For BaSr2Ti3O9 (P-3m1), we look for the share of Ti replaced by Sn that gives a volume per atom of 13.6 Å³, accepting a deviation of 0.1 Å³. The runs are done with Quantum ESPRESSO 7.5 at the PBE level. Each run must use one of the settings 0, 33.3, 66.7 and 100 %. Other settings are not available.

Run 1 is made at 100 %. Result: 14.2 Å³. Because the opening run was made at an extreme setting and already gave a value that is too high, the search can only move in one direction. We continue with 33.3 %, which yields 13.0 Å³. A straight line through the last two runs reaches the target at about 67 %. The nearest available setting is 66.7 %, which gives 13.6 Å³. Since this value is within the tolerance, we stop here, after three runs.